For SiGe (P3m1), a mean nearest-neighbour distance of 2.410 Å is targeted, with a tolerance of 0.001 Å. The biaxial strain in the (0001) plane is varied, and each setting is calculated with PBEsol in GPAW. Each calculation must use one of the settings 0, +1, +2 and +3 %. Settings outside this list are not available.

Starting at 0 %, the calculation returns 2.387 Å. The value obtained so far was too low. It is known that stretching a crystal usually moves its atoms apart. The next run therefore used +2 %, on the side this points to. It gave 2.403 Å. A linear estimate puts the target at roughly +2.9 %. The nearest setting, +3 %, gives 2.410 Å. The target was 2.410 Å, and this result lies within the tolerance. The search therefore ends.